This page records a search among 13 crystals that contain bismuth for a maximum zone-centre phonon frequency without LO shift of 123.99 cm⁻¹, within 30.00 cm⁻¹. Each candidate is calculated in turn with PET-OMAD-S in UPET 0.3.1. The volume per atom of each candidate, known from earlier calculations, is listed in the table below.

| candidate | volume per atom (Å³) |
|---|---|
| NbBiO4 (Cmmm) | 14.05 |
| TlBiI4 (Cmmm) | 46.20 |
| NiBiSe (P2_13) | 19.37 |
| CaMg2Bi2 (P-3m1) | 29.45 |
| InBi2N3 (I4/mmm) | 15.61 |
| Li4Ag2PbBi (R3m) | 18.58 |
| Ca3BiN (Pm-3m) | 22.73 |
| NaBi2 (cubic Laves) | 33.13 |
| ZrPbBiN (P3m1) | 24.08 |
| ScAlBi2 (R-3m) | 25.96 |
| GaTl5Bi6 (I4/mmm) | 28.76 |
| SnBi (rock salt) | 30.64 |
| NaV2BiO7 (C2) | 15.05 |

For crystals that contain bismuth, earlier results indicate that the maximum zone-centre phonon frequency without LO shift is mostly lower when the volume per atom is larger. This trend was applied when selecting candidates. ZrPbBiN is calculated first, and its maximum zone-centre phonon frequency without LO shift comes out as 597.94 cm⁻¹. Since the value is too high, a larger volume per atom is looked for. TlBiI4 (46.20 Å³) is chosen and gives 117.90 cm⁻¹. With this, the sought crystal is found, and no further candidates were calculated.